The search covers 14 films that contain cadmium. Target: a surface energy of 0.184 J/m², within 0.020 J/m². Each run is one r2SCAN calculation in VASP for one candidate.

Here is the mean nearest-neighbour distance for each candidate, taken from earlier calculations.

```
candidate        crystal structure   film  mean nearest-neighbour distance (Å)
Li2CdGe(110)               Heusler  9.0 Å                                 2.78
CdSnP2(110)                  I-42d  6.3 Å                                 2.49
Cd3Se2S(010)                Cmc2_1  7.4 Å                                 2.53
Cd5Se2S3(010)                   Cm  4.2 Å                                 2.49
MgCd2S3(100)                Pmn2_1  6.1 Å                                 2.44
CdPb2S3(100)                  Immm  4.0 Å                                 2.57
Zn2CdO3(110)                I4/mmm  4.5 Å                                 2.12
Cd4HgS5(11-20)                 R3m  8.3 Å                                 2.49
AlCdAsSe(11-20)                R3m  4.1 Å                                 2.43
Zn2CdSeS2(100)               I-4m2  9.9 Å                                 2.37
Cd2Pb3Se5(010)                C2/m  6.0 Å                                 2.77
ZnCd2SeS2(100)               I-4m2  4.1 Å                                 2.38
CdO(001)                 rock salt  9.4 Å                                 2.36
CdHgSeS(11-20)                P3m1  4.2 Å                                 2.49
```

Earlier results for films that contain cadmium show that a larger mean nearest-neighbour distance mostly goes with a lower surface energy. This guides the choice. The search begins with Zn2CdO3(110), which gives 0.661 J/m². Since the result is too high, we choose a crystal with a larger mean nearest-neighbour distance. This is CdPb2S3(100), at 2.57 Å. Its result is 0.252 J/m². This is too high. So the next crystal should have a larger mean nearest-neighbour distance. We take Cd2Pb3Se5(010), with mean nearest-neighbour distance 2.77 Å. It gives 0.174 J/m². So this is the crystal we were looking for.